### Searching crystals of space group Pmn2_1 for a wanted density of states near the Fermi level

Let's search 9 crystals of space group Pmn2_1 for one whose density of states near the Fermi level comes to 0.851 states/eV per atom, within 0.010 states/eV per atom, calculating one candidate at a time with RPBE in GPAW. One thing to keep in mind is that the structures were relaxed beforehand with a different method, PBEsol. The table gives the mean atomic mass for all the candidates, known beforehand.

| candidate | mean atomic mass (u) |
|---|---|
| NiPdSi2 | 55 |
| PdIrSi2 | 89 |
| Pt2SiGe | 123 |
| MnCoB2 | 34 |
| HgSnB2C | 71 |
| GaPt2Sb | 145 |
| CrCoB2 | 33 |
| CoPtB2 | 69 |
| HgGeB2C | 61 |

Because earlier results for crystals of space group Pmn2_1 show a higher mean atomic mass mostly paired with a lower density of states near the Fermi level, the mean atomic mass guides which candidate to try.

Starting with Pt2SiGe, we get a density of states near the Fermi level of 0.232 states/eV per atom. This undershoots. The search turns to CrCoB2, whose mean atomic mass is lower at 33 u. The result is 0.852 states/eV per atom. Here we have it: this crystal is the one we wanted.